The aim here is to find the biaxial strain in the (100) plane at which the minimum direct gap of BaCl2 (Pnma) reaches 4.905 eV within 0.008 eV, using PBEsol calculations in Quantum ESPRESSO. Runs are available at -0.75, 0, +0.75 and +1.5 % and at no other settings, which means the setting in question can only be one of these.

Starting at +1.5 %, the calculation gives 4.960 eV.

The first run sat at one end of the available settings, and its value came out too high. That left settings on one side only, so the search moved to +0.75 %, which gave 4.919 eV.

Since the step was in the right direction yet too small, the next setting, 0 %, lies further on. It gives 4.881 eV.

The settings 0 % and +0.75 % sit next to each other and their results enclose 4.905 eV, but both fall outside the tolerance. Of the two, +0.75 % comes closest, at 4.919 eV. A straight line drawn between the results meets the target at roughly +0.47 %.